Target: a volume per atom of 15.222 Å³ for BaSrPdO3 (Imm2), within 0.070 Å³, set by pressure. Runs use PBEsol in VASP 6.6.1. Calculations are available only at 0, 3, 6 and 12 GPa.

At 0 GPa, the first result is 16.085 Å³.

The value so far is too high. Since pressure lowers the volume per atom, the next setting is 6 GPa, which gives 15.256 Å³. The result is within the tolerance, so the search stops here, after two runs.